# Choosing the strain along [1-100] under uniaxial stress that gives ZrTiCN (R3m) its target mean nearest-neighbour distance

The mean nearest-neighbour distance of ZrTiCN (R3m) is to be brought to 2.1842 Å, within 0.0010 Å, by choosing the strain along [1-100] under uniaxial stress. Each run is a PET-OMAD-S calculation in UPET 0.3.1. The runs are restricted to -2.4, -1.6, -0.8 and 0 %, and no other settings are available.

Run 1 at -1.6 %: 2.1747 Å.

At present the value is too low. It is known that stretching a crystal usually moves its atoms apart, so the search moves to -0.8 %. This gives 2.1839 Å.

That lies within the tolerance, and the search is complete after two runs.